Among 10 crystals of space group P-6m2 that contain nitrogen, one with a band gap of 2.95 eV is sought. The tolerance is 0.10 eV. Calculations run one by one with VASP 6.6.1 and LAK. The crystal structures had been relaxed beforehand with r2SCAN+rVV10.

The mean atomic mass of each candidate is already known. The table lists it.

```
candidate  mean atomic mass (u)
ZnGeN2                       42
BN                           12
InBN2                        38
GaN                          42
ZnSnN2                       53
AlBN2                        16
ZnSiN2                       30
GaBN2                        27
B3SbN2                       30
B3PN2                        15
```

The choice of candidate follows a rule for crystals of space group P-6m2 that contain nitrogen. In earlier results, a higher mean atomic mass mostly came with a smaller band gap.

1. Candidate one is ZnSiN2. The calculated value is 0.00 eV.
2. The value is too low. The search moves to a lower mean atomic mass. For BN, with 12 u, the result is 5.07 eV.
3. The last two results, joined by a straight line, suggest a mean atomic mass of about 20 u. Among those left, AlBN2 (16 u) is closest, and it gives 3.01 eV.

With this result the search is complete after three runs. This crystal is the answer.